Selecting from crystals that contain oxygen by density

The task is to find, among 13 crystals that contain oxygen, the one with a density of 6.34 g/cm³ within 0.30 g/cm³. Calculations with PBE+D3(BJ) in Quantum ESPRESSO treat the candidates one by one.

The following table lists the mean atomic mass of each candidate, which is already known.

| candidate | mean atomic mass (u) |
|---|---|
| AuSbO2 (P4mm) | 87.68 |
| InClO (Pmmn) | 55.42 |
| AuO2 (fluorite) | 76.32 |
| SbAsO4 (P2_1/m) | 43.45 |
| AlGa3Ag4Se4O4 (R3m) | 65.47 |
| CdH2O2 (P3m1) | 29.28 |
| CuSO3 (P2_1/m) | 28.72 |
| CaMgH4O4 (C2/m) | 13.24 |
| PbO (NiAs type) | 111.60 |
| H2O (I4_1/amd) | 6.00 |
| SnO (Cmce) | 67.35 |
| ZnSnO2 (P4mm) | 54.02 |
| LiSbO2 (P4mm) | 40.17 |

For crystals that contain oxygen, earlier results link a higher mean atomic mass to a higher density in most cases. The choice of the next candidate follows this trend.

The first candidate is H2O. Its density is 1.58 g/cm³. That is too low, so the next candidate has a higher mean atomic mass: ZnSnO2, with a mean atomic mass of 54.02 u. It gives 5.36 g/cm³. A straight line through the last two results reaches the target at a mean atomic mass near 66.47 u. Nearest among those left is SnO (67.35 u), with a result of 6.43 g/cm³. The crystal therefore fits the target, which ends the search.